This search looks among 9 crystals of space group P3m1 for a maximum zone-centre phonon frequency without LO shift of 329.8 cm⁻¹ within 30.0 cm⁻¹. Candidates are taken one by one, and each is calculated with PET-OMat-S in UPET 0.3.1. Each candidate is listed with its mean atomic mass, which is known beforehand.

```
candidate	mean atomic mass (u)
Co10NiIr	70
CaGeP2	44
Y3Sc2InN6	46
Si4GeC5	25
HfMo2CN2	68
MgHgSe2	96
Sc2BN3	24
TiCdSbN	74
MgZn5Te3Se3	81
```

We can use a trend from earlier results for crystals of space group P3m1: those with a higher mean atomic mass mostly show a lower maximum zone-centre phonon frequency without LO shift.

The search begins with TiCdSbN, for which the maximum zone-centre phonon frequency without LO shift is 766.4 cm⁻¹.

Since the result is above the target, the next candidate should have a higher mean atomic mass. We choose MgHgSe2 (96 u), which gives 256.8 cm⁻¹.

The result lies below the target, so we pick MgZn5Te3Se3, whose mean atomic mass of 81 u is lower. Its result is 270.1 cm⁻¹.

The outcome of this search is negative. Based on the results in hand and on the rule that steered the choice of candidates, we expected the right crystal to have a mean atomic mass somewhere between 74 u and 81 u. The remaining candidates all lie outside that range, so no further run was set up. Of the crystals computed, MgZn5Te3Se3 gave the nearest value, 270.1 cm⁻¹.